Which of 8 crystals that contain indium has a Young's modulus of 175 GPa, within 4 GPa? The Young's modulus is calculated with PBEsol in VASP for one candidate at a time.

For each candidate the volume per atom is already known from earlier work of this kind and appears in the table that follows.

| candidate | structure | volume per atom (Å³) |
|---|---|---|
| AlIn5As2P4 | Pmm2 | 25.37 |
| Ga2In3P5 | C2 | 23.11 |
| ZrInNi2 | Heusler | 15.12 |
| Y4InCu3 | Im-3m | 21.81 |
| In4C3N | Pm-3m | 13.29 |
| GaInCu2Te4 | I-4 | 28.20 |
| Al2Ga2InSb5 | Imm2 | 30.03 |
| YSc2InN4 | R-3m | 12.30 |

The choice of candidates rests on earlier results for crystals that contain indium: in these, a larger volume per atom usually comes with a lower Young's modulus.

For GaInCu2Te4, the first candidate, the calculated Young's modulus is 61 GPa.

To raise the value, a crystal with a smaller volume per atom is needed. ZrInNi2, with 15.12 Å³, gives 161 GPa.

A straight line through the last two results suggests a volume per atom near 13.29 Å³. In4C3N, at 13.29 Å³, is the nearest remaining candidate and yields 175 GPa.

With this result the search is complete after three runs, and this crystal is the one sought.